# Finding the biaxial strain in the (001) plane that gives BaSrHf2O6 (P4/mmm) a target in-plane stress

At what biaxial strain in the (001) plane does the in-plane stress of BaSrHf2O6 (P4/mmm) come to 10.581 GPa, within 1.000 GPa? To find out, we ran r2SCAN calculations in VASP 6.6.1 at several settings. Only the settings -3, -1.5, +1.5 and +3 % are available for runs, so the search is limited to these.

The search begins at -1.5 %, where the value is -6.648 GPa. Our current value is too low. Physics points the way here: more stretching needs more tensile stress. Following that, we moved to +1.5 % and obtained 5.638 GPa. From a straight line through the previous two points, the target should lie at roughly +2.7 %. Running at the nearest setting, +3 %, gives 10.381 GPa. The result is within the tolerance, which completes the search after three runs.